Using PBE in GPAW 26.7.0, candidates from 11 crystals that contain germanium are calculated one after another until one has an effective hole mass of 0.47 mₑ, within 0.03 mₑ. The geometries come from an earlier relaxation with rev-vdW-DF2.

Earlier calculations give the following band gap for the candidates.

```
candidate   structure  band gap (eV)
Ge2Sb2S5        P-3m1          0.375
Ge2IN          Pmn2_1          0.758
Ge3SnSe2S2         Pm          0.758
YGe2SbTe5        P3m1          0.504
Ge3SnSe4           Cc          0.687
Ge3SnI8         P-6m2          1.310
Ge4Se3S            Cc          0.717
GeSnS2         Pmc2_1          0.890
Sc4GeTe7        P-3m1          0.419
SrGeS2         Pmc2_1          0.844
MgGeO2         Cmc2_1          1.822
```

Among crystals that contain germanium, a larger band gap has mostly gone with a larger effective hole mass in earlier results, and the choice follows this.

The first candidate is YGe2SbTe5. Its effective hole mass comes out at 0.17 mₑ.

To bring the value up, GeSnS2 follows, whose band gap of 0.890 eV is larger. Result: 0.73 mₑ.

On a straight line through the last two points, the target lies near a band gap of 0.711 eV. Ge4Se3S (0.717 eV) is nearest and yields 0.69 mₑ.

Too high. Next comes Ge3SnSe4, with a smaller band gap of 0.687 eV, giving 0.47 mₑ.

The match to 0.47 mₑ identifies this crystal as the one sought. Four runs were made in all.